Biaxial strain in the (100) plane as a control on the mean nearest-neighbour distance of In2Ag2Sn (Cm)

The aim is to find the biaxial strain in the (100) plane at which In2Ag2Sn (Cm) attains a mean nearest-neighbour distance of 2.987 Å, to within 0.004 Å. Calculations with PBEsol in VASP 6.6.1 provide the answer. Only the settings -1, 0, +1 and +2 % enter the calculations, so the answer must come from among them.

At 0 %, the first calculation yields 2.957 Å.

The value so far is too low. Since stretching a crystal usually moves its atoms apart, the search moves to +1 %, which gives 2.987 Å.

This meets the target of 2.987 Å within the tolerance, so no further runs are needed.